Matching a wanted minimum direct gap within a set of crystals of three elements

Among 12 crystals of three elements, a crystal with a minimum direct gap of 3.972 eV, within 0.100 eV, is sought. The candidates are calculated individually with optB86b-vdW in VASP.

Values of the volume per atom, known from earlier calculations, are listed for all candidates below.

| candidate | structure | volume per atom (Å³) |
|---|---|---|
| KNbO3 | R-3 | 15.1 |
| Bi3SbS6 | R-3m | 25.6 |
| Zn2CdS3 | Imm2 | 21.5 |
| LiNbO3 | R-3 | 11.1 |
| ZrHfSe4 | P-4m2 | 23.7 |
| Hf3Se2S4 | P-3m1 | 23.0 |
| Hf3Se2S4 | P3m1 | 23.0 |
| HfSiO4 | F-43m | 23.2 |
| Li2GeN2 | I4/mmm | 14.5 |
| WSeS | P-3m1 | 19.3 |
| WMoS4 | P-3m1 | 17.9 |
| Li2SiN2 | I4/mmm | 13.8 |

Among crystals of three elements, a larger volume per atom has in earlier results mostly gone together with a smaller minimum direct gap. The search makes use of this tendency.

The search starts with WMoS4, and the result is 1.501 eV.

Since the value falls short of the target, the next candidate has a smaller volume per atom. This is LiNbO3 (11.1 Å³), which yields 3.912 eV.

This candidate satisfies the target within the tolerance, which completes the search after two runs.